Finding a crystal with a target substitution energy among silicon-doped crystals that contain nitrogen

Which of 14 silicon-doped crystals that contain nitrogen reaches a substitution energy of 3.9 eV within 0.2 eV? I address this with PET-MAD-S 1.6 calculations in UPET 0.3.1, one candidate after another. The table gives the change in volume per atom of every candidate, as obtained in earlier calculations.

\begin{tabular}{lrrr}
\hline
candidate & crystal structure & defect & change in volume (\%) \\
\hline
In3P2N & P3m1 & Si-doped, cell of 24 atoms & 4.45 \\
GaInN2 & Cm & Si-doped, cell of 36 atoms & -1.17 \\
Y2ScInN4 & I-4m2 & Si-doped, cell of 32 atoms & -0.46 \\
AlN & P6\_3/mmc & Si-doped, cell of 32 atoms & -0.25 \\
B2PN & P3m1 & Si-doped, cell of 48 atoms & 0.01 \\
AlBN2 & P3m1 & Si-doped, −1\% biaxial strain in the (0001) plane, cell of 36 atoms & 0.80 \\
Nb5C2N3 & P-6m2 & Si-doped, cell of 40 atoms & 2.37 \\
Hf3CN2 & P-3m1 & Si-doped, cell of 24 atoms & 4.69 \\
AlGaIn2N4 & I-4 & Si-doped, cell of 32 atoms & -3.28 \\
GaN & zinc blende & Si-doped, cell of 32 atoms & -1.41 \\
Ga3AsPN & P3m1 & Si-doped, cell of 24 atoms & 0.61 \\
Al2PN & R3m & Si-doped, cell of 52 atoms & -0.16 \\
YSc2InN4 & I-4m2 & Si-doped, cell of 32 atoms & -0.84 \\
Ti2CN & P4/mmm & Si-doped, cell of 32 atoms & 3.25 \\
\hline
\end{tabular}

For silicon-doped crystals that contain nitrogen, earlier results indicate that the substitution energy is mostly higher where the change in volume per atom is larger. This guides my choice.

For the first candidate, Si-doped Nb5C2N3, the calculation gives 2.6 eV. Too low. A crystal with a larger change in volume per atom comes next, namely Si-doped In3P2N at 4.45 %, which gives 0.3 eV. Si-doped In3P2N does not follow the rule of thumb, indicating that factors other than the change in volume per atom also count. Since the value is too low, the next candidate should have a larger change in volume per atom. I take Si-doped Hf3CN2 (4.69 %), which yields 3.9 eV. The value agrees with 3.9 eV within the tolerance, so this crystal is the answer to the search.